## Progress on screening films that contain copper by electron affinity

We have 8 films that contain copper and want one whose electron affinity is 4.86 eV, give or take 0.06 eV. The electron affinity is calculated with PBEsol in SIESTA, one candidate at a time. All geometries come from an earlier relaxation with r2SCAN.

Earlier calculations already give the band gap of each candidate, listed below.

| candidate | crystal structure | film | band gap (eV) |
|---|---|---|---|
| CuSbS2(100) | Pnma | 15.0 Å | 0.223 |
| Cu2S(001) | P4_32_12 | 5.2 Å | 1.275 |
| Cu2GeS3(010) | Imm2 | 5.5 Å | 0.149 |
| CaCuP(11-20) | P6_3/mmc | 6.0 Å | 0.534 |
| Cu2GeSe3(100) | Imm2 | 4.0 Å | 0.806 |
| Cu2O(111) | Pn-3m | 7.2 Å | 0.599 |
| LuZnCuAs2(11-20) | P3m1 | 8.1 Å | 0.618 |
| Cu2SiTe3(100) | Imm2 | 4.2 Å | 0.870 |

In earlier results for films that contain copper, those with a larger band gap have tended to show a smaller electron affinity, and we use that to choose the next candidate.

We began with Cu2GeSe3(100), whose electron affinity comes out at 4.07 eV.

To bring the value up to the target, we chose a crystal with a smaller band gap, namely CuSbS2(100) at 0.223 eV. The result is 4.82 eV.

So this is the crystal we were looking for, and the search ends after two runs.